In this search, the setting that changes is the biaxial strain in the (100) plane, and the goal is a density of 6.764 g/cm³ for RuCS (Pmn2_1), within 0.010 g/cm³. All runs use PBE in VASP 6.6.1. Only the following settings can be computed: -3.6, -2.4, -1.2 and 0 %.

At −3.6 %, the starting point, the result is 7.058 g/cm³. The value so far is too high. Since stretching a crystal usually lowers its density, the next setting to try is −2.4 %, on the side this points to. It gives 6.969 g/cm³. If the result changed in a straight line, the target would lie at about +0.4 %. The run at 0 %, the nearest available setting, gives 6.759 g/cm³. This is close enough to the target of 6.764 g/cm³, so the search stops after three runs.

The table below lists every run described above, in the order in which it was carried out.

\begin{tabular}{lr}
\hline
strain (\%) & density (g/cm³) \\
\hline
-3.6 & 7.058 \\
-2.4 & 6.969 \\
0 & 6.759 \\
\hline
\end{tabular}